Pressure and the lattice parameter a of Fe (bcc)

We seek the pressure at which Fe (bcc) has a lattice parameter a of 2.7969 Å, within 0.0020 Å. The answer comes from PBE calculations in VASP. The calculations can be done at 0, 2, 4, 6 and 8 GPa only.

The first run, at 4 GPa, gives 2.8136 Å. The current result is too high. Because pressure usually shortens the lattice parameters, the search turned to 8 GPa, which gave 2.7960 Å. The value falls within the tolerance. The search took two runs in all. Between the runs, the value should equal 2.7969 Å at about 7.80 GPa.